Strain along [1-100] under uniaxial stress as a handle on the mean nearest-neighbour distance of ZnCdSe2 (P3m1)

The goal is to find the strain along [1-100] under uniaxial stress at which the mean nearest-neighbour distance for ZnCdSe2 (P3m1) comes to 2.526 Å, within 0.001 Å. I ran PET-OMat-S calculations in UPET 0.3.1 at several settings. Keep in mind that runs are only possible at -3, -2, -1 and 0 %, so the answer has to be one of those settings.

Starting at -2 %, the result is 2.530 Å.

The current value is too high, and stretching a crystal usually moves its atoms apart. That makes -3 % the sensible next step. It gave 2.526 Å. Good enough, as it's inside the tolerance, and the search ends there.